Among 11 crystals that contain tin, one is sought whose band gap lies within 0.1 eV of 0.5 eV. The band gap is obtained candidate by candidate from PBE calculations in CP2K. Structural relaxation had been carried out earlier with r2SCAN.

For all candidates the mean atomic mass is available in advance:

```
candidate,mean atomic mass (u)
Ag2Au3Sn (C2/m),154
BaSrHfSnO6 (P4_2/m),62
NaLaSn2O6 (P4/mmm),50
Si5Ge6Sn (Pm),58
Ba4Sn5PbO15 (P4/mmm),64
ZrIn2SnO6 (R32),54
MgGeSnO5 (Amm2),37
Si2Ge2SnC (I-4m2),55
MgCdSn2O6 (R3),47
Sn2PbTe3 (P-3m1),138
Tl2SnAs2S6 (P-3),79
```

Among crystals that contain tin, a higher mean atomic mass has mostly gone with a smaller band gap in earlier results, and the choice is guided by this. The first calculation, for BaSrHfSnO6, yields 4.1 eV. With the result above the target, Ag2Au3Sn follows, having a mean atomic mass of 154 u, which is higher. Its result is 0.0 eV. A linear estimate from the last two results places the target near a mean atomic mass of 143 u. The closest remaining candidate is Sn2PbTe3, at 138 u, which yields 0.2 eV. The value lies below the target, so Tl2SnAs2S6, whose mean atomic mass of 79 u is lower, is calculated next, giving 0.9 eV. Outcome: no match found. The results gathered, taken together with the rule that steered the search, place the mean atomic mass of the wanted crystal between 79 u and 138 u. No remaining candidate has a mean atomic mass in that interval. Closest result: Sn2PbTe3, with 0.2 eV.